**Crystals of four elements: search for a prescribed Young's modulus**

Among 12 crystals of four elements, which one has a Young's modulus of 127.5 GPa, to within 20.0 GPa? Candidates are calculated one after the other with PET-OMat-S in UPET. Earlier calculations provide the mean nearest-neighbour distance for every candidate, as summarised in the following table.

| candidate | structure | mean nearest-neighbour distance (Å) |
|---|---|---|
| Co6Ni2SiGe3 | P3m1 | 2.3565 |
| Na5YSe2S2 | P2_1 | 2.7631 |
| Mn4Co2SiSn | P-4m2 | 2.4774 |
| Zr6HfRuN8 | P2/m | 2.2420 |
| Mg2ZnHgTe4 | Cm | 2.7592 |
| Nb4Co4NiRu | P4/mmm | 2.6133 |
| Fe2CoNiB2 | Cm | 2.1237 |
| Zr3HfCN3 | R3m | 2.2826 |
| Ni5Pd3Si2Ge2 | P3m1 | 2.4010 |
| Al6CoCuMo | I4mm | 2.4841 |
| Ta2W3CN4 | P3m1 | 2.1978 |
| HfTiCN | P4/mmm | 2.2001 |

In earlier results for crystals of four elements, those with a larger mean nearest-neighbour distance have mostly shown a lower Young's modulus. The search makes use of this relation when selecting candidates. The search begins with Mn4Co2SiSn. Its Young's modulus is calculated to be 222.8 GPa. As the result is too high, a candidate with a larger mean nearest-neighbour distance is taken next. For Nb4Co4NiRu (2.6133 Å), the calculation gives 141.3 GPa. This is the crystal that was sought, and the search concludes here.